### The pressure that gives GeSiC2 (R3m) a chosen density

At which pressure does the density of GeSiC2 (R3m) reach 4.46 g/cm³? A deviation of 0.02 g/cm³ is allowed. The runs use PBE+D3(BJ) in GPAW. The settings at which a calculation may be performed are restricted to 0, 1.5, 3 and 4.5 GPa.

At 0 GPa, the first run yields 3.44 g/cm³. So far the result was too low. It is known that pressure raises the density. That pointed to 1.5 GPa as the next setting. The run gave 4.41 g/cm³. The last change helped but fell short. Continue in the same direction to 3 GPa. There the value is 4.46 g/cm³. This result is within the tolerance. In total the search used three runs.